# Strain along [110] under uniaxial stress required for a target Drude plasma energy in Ir (fcc)

The strain along [110] under uniaxial stress at which the Drude plasma energy of Ir (fcc) reaches 10.66 eV, within 0.01 eV, is sought by calculations with rMS-RPBEl in VASP. The available settings are limited to -0.8, 0, +0.8 and +1.6 %.

A value of 10.77 eV results from the initial run at 0 %. This is too high, and one run does not show which way to go, so a second run is made at -0.8 %. It gives 10.80 eV. As the result moved away from the target, the next run is placed on the other side, at +0.8 %, where 10.71 eV is obtained. A straight line through the last two runs reaches the target at about +1.69 %. The nearest available setting, +1.6 %, gives 10.66 eV. The result at +1.6 %, 10.66 eV, is within the tolerance, so +1.6 % is taken as the answer.

All runs are reported below in the sequence in which they were performed.

| strain (%) | Drude plasma energy (eV) |
|---|---|
| 0 | 10.77 |
| -0.8 | 10.80 |
| 0.8 | 10.71 |
| 1.6 | 10.66 |